## Looking for a target lattice parameter a among crystals of space group P-4m2 that contain iridium

The goal: among 14 crystals of space group P-4m2 that contain iridium, find a lattice parameter a of 5.125 Å. Within 0.060 Å is fine. The lattice parameter a comes from PBE, run in VASP, candidate by candidate. For each candidate we already know the mean atomic mass. Here it is:

| candidate | mean atomic mass (u) |
|---|---|
| Mn3IrO | 74.61 |
| TiNb3Ir8 | 155.36 |
| PtIrMo6 | 120.38 |
| NiPd2IrGe2 | 101.50 |
| LiMg2In2Ir3 | 107.73 |
| Nb4Ir3P8 | 79.74 |
| Mn3IrC | 73.81 |
| La2CuIrSb4 | 127.58 |
| Mn3IrN | 74.21 |
| Nd2MnIr3Si4 | 103.24 |
| NiIrRu2Ge2 | 99.72 |
| Mn3IrP | 77.60 |
| Nb6AuIr | 118.33 |
| NiPt2IrGe2 | 131.06 |

Here is a useful trend. Among crystals of space group P-4m2 that contain iridium, when the mean atomic mass is higher, the lattice parameter a is mostly larger too. Earlier results show this. We follow it.

First candidate: Mn3IrN. Result: 3.865 Å. That's below the target. We go for a higher mean atomic mass: NiPt2IrGe2, with 131.06 u. Result: 3.750 Å. The rule of thumb didn't hold for NiPt2IrGe2. Its result is further from the target. The mean atomic mass alone doesn't decide it. We carry on. Since the result is too low, TiNb3Ir8 comes next. Its mean atomic mass of 155.36 u is higher. The calculation gives 5.159 Å. So this is the crystal we were looking for.